The aim is to establish the biaxial strain in the (0001) plane for which the mean nearest-neighbour distance of TaNbC2 (P-6m2) lies within 0.0010 Å of 2.2240 Å. To this end, runs at several settings were made with LDA in VASP. It should be understood that results can be obtained solely at -2.4, -1.6, -0.8 and 0 %.

The search begins at 0 %, where the value obtained is 2.2456 Å. The value obtained so far is too high. Since stretching a crystal usually moves its atoms apart, the next run is made at -1.6 %, which gives 2.2306 Å. Drawing a straight line through the two most recent results, one expects the target at roughly -2.30 %. At -2.4 %, the nearest setting to this, the value is 2.2238 Å. The run at -2.4 %, giving 2.2238 Å, satisfies the target of 2.2240 Å. In all, three runs were made.